To locate the biaxial strain in the (0001) plane at which Pt3Se4S2 (R3) attains a mean nearest-neighbour distance of 2.480 Å within 0.002 Å, we performed PBE+D3(BJ) calculations in VASP 6.6.1 at several settings. Only the settings -2, -1, 0, +1 and +2 % are admissible in the runs, which means that the search proceeds over these values alone.

The search opens with a run at +1 %, which gives 2.471 Å.

As the current result is too low and stretching a crystal usually moves its atoms apart, the search continues on the side this indicates, with +2 %. That run gives 2.480 Å. The target of 2.480 Å is thus met within the tolerance, which concludes the search.